### Setting the volume per atom of SiGe2Pb (P-4m2) through the strain along [110] under uniaxial stress

Which strain along [110] under uniaxial stress brings the volume per atom of SiGe2Pb (P-4m2) to 25.960 Å³ within 0.007 Å³? PBEsol runs in GPAW decide it. Only -0.5, 0, +0.5 and +1 % are available as settings.

Start at 0 %, giving 25.870 Å³. Because stretching a crystal usually gives it more volume and the current value is too low, +1 % is tried next. It gives 25.963 Å³. This is within tolerance, and the search ends after two runs. An interpolation between runs puts exactly 25.960 Å³ at about +0.968 %.